The aim is to find the strain along [0001] under uniaxial stress at which TiCu (WC type) has a mean nearest-neighbour distance of 2.7293 Å, to within 0.0006 Å. Runs are made with PBE in GPAW. Possible runs are restricted to the settings -2.4, -1.6, -0.8 and 0 %.

Starting at 0 %, the value comes out as 2.7134 Å. First run: extreme setting, value too low. Only the settings on one side remain, so -0.8 % comes next. Result: 2.7204 Å.

From the last two results, a straight line meets the target at roughly -1.82 %. The run at -1.6 %, the closest available, gives 2.7282 Å. That moved toward the target without reaching it. Going further, to -2.4 %, gives 2.7313 Å. Since -2.4 % and -1.6 % are adjacent settings and the target 2.7293 Å lies between their results, the search cannot go further. Neither result is within the tolerance. The closer is -1.6 %, giving 2.7282 Å. A linear estimate between the two places the target at roughly -1.88 %.